**Finding the biaxial strain in the (010) plane that gives WMo2Si6 (C222) a target mean nearest-neighbour distance**

I searched for the biaxial strain in the (010) plane at which the mean nearest-neighbour distance of WMo2Si6 (C222) comes to 2.594 Å, with a tolerance of 0.002 Å, running r2SCAN in VASP 6.6.1. Runs are only possible at 0, +1, +2 and +3 %, so I'll stick to those.

At 0 % the first calculation gives 2.556 Å. So far the value is too low. We know that stretching a crystal usually moves its atoms apart, so the next setting I tried was +1 %. It gave 2.575 Å. The straight line through the last two results hits the target around +2.0 %. The closest setting is +2 %, and that gives 2.593 Å. That falls inside the tolerance, and the search took three runs in total.